The question was which of 13 crystals of space group P3m1 had a maximum zone-centre phonon frequency without LO shift of 206.38 cm⁻¹, within 20.00 cm⁻¹. The maximum zone-centre phonon frequency without LO shift was calculated with PET-MAD-S 1.6 in UPET, one candidate at a time. Previous calculations supplied the volume per atom of all candidates, which are set out in the following table.

\begin{tabular}{lr}
\hline
candidate & volume per atom (Å³) \\
\hline
HfSi2SnC2 & 15.039 \\
ZnSiN2 & 10.431 \\
YScBN3 & 10.461 \\
MgZn2AsP & 18.210 \\
K3BiSbCl9 & 32.689 \\
Zn3Pb3Te5Se & 35.276 \\
Ga2InBi3 & 34.162 \\
MgSnN2 & 14.088 \\
Ge2SnPb3 & 34.060 \\
AlIn3As3P & 26.304 \\
Mg2HgTe2S & 30.566 \\
Mg2Cu4Se3S3 & 20.378 \\
Ge2SnPb5C4 & 22.189 \\
\hline
\end{tabular}

Previous results had indicated that, among crystals of space group P3m1, a larger volume per atom usually meant a lower maximum zone-centre phonon frequency without LO shift, and candidates were chosen with this in view.

For ZnSiN2, the first candidate, the maximum zone-centre phonon frequency without LO shift was 1020.66 cm⁻¹. As the value was above the target, Zn3Pb3Te5Se was calculated next, having a larger volume per atom, 35.276 Å³. It gave 193.41 cm⁻¹. This result met the target of 206.38 cm⁻¹ within the tolerance, so the crystal sought had been identified after two runs.